I search 10 crystals of space group C2/m for a maximum zone-centre phonon frequency without LO shift of 226.59 cm⁻¹, within 20.00 cm⁻¹, calculating each candidate in turn with PET-OMat-S+D3(BJ) in UPET.

The table gives the mean nearest-neighbour distance of each candidate, taken from earlier calculations.

```
candidate  mean nearest-neighbour distance (Å)
CaCdBr4                                  2.826
Sb4Te3Se3                                2.893
NbBiCl8                                  2.443
ZrHf2S6                                  2.538
AlSe                                     2.465
Sb6Te7Se2                                2.928
ScAlInN3                                 2.150
Ag2BiPS4                                 2.599
MgZnH4O4                                 1.199
CaCdCl4                                  2.677
```

The choice follows what earlier results show for crystals of space group C2/m, namely that the maximum zone-centre phonon frequency without LO shift tends to fall as the mean nearest-neighbour distance rises.

1. The first candidate is MgZnH4O4, with a maximum zone-centre phonon frequency without LO shift of 3743.92 cm⁻¹.
2. The result is above the target. Next is CaCdBr4, with a larger mean nearest-neighbour distance of 2.826 Å, which gives 219.82 cm⁻¹.

This crystal meets the target, and I end the search.